### Searching crystals of space group Cm for a chosen maximum zone-centre phonon frequency without LO shift

Among 10 crystals of space group Cm, find one with a maximum zone-centre phonon frequency without LO shift of 347.57 cm⁻¹ to within 20.00 cm⁻¹. Each candidate needs its own PET-OMat-S calculation in UPET 0.3.1. The table shows the volume per atom for every candidate, taken from earlier calculations.

```
candidate    volume per atom (Å³)
AlGa5Sb6                    30.08
ZnCd3Te2Se2                 31.22
Ta2NbW3C6                   11.07
Mg2ZnHgTe4                  33.82
Ge2Sb2Te4Se                 31.60
Zr5Hf2CN6                   12.14
Co2RhIr                     12.59
HfVO4                       13.59
Ti3CrCN3                     9.52
Mn2TeS                      26.72
```

Earlier results for crystals of space group Cm show a pattern. Those with a larger volume per atom mostly have a lower maximum zone-centre phonon frequency without LO shift. This guides our choice.

The first candidate is Co2RhIr. Its maximum zone-centre phonon frequency without LO shift comes out at 234.92 cm⁻¹. The result is below the target. We move to Ta2NbW3C6, with a smaller volume per atom of 11.07 Å³. Its result is 628.00 cm⁻¹. The last two results, joined by a straight line, point to a volume per atom of roughly 12.15 Å³. Next: Zr5Hf2CN6 (12.14 Å³), result 588.78 cm⁻¹. Consider where the search has led. The rule we followed, together with the results, puts the volume per atom of the wanted crystal between 12.14 Å³ and 12.59 Å³. We have no untried candidate in that range, so the search stops. Of all the results, that of Co2RhIr came nearest, at 234.92 cm⁻¹.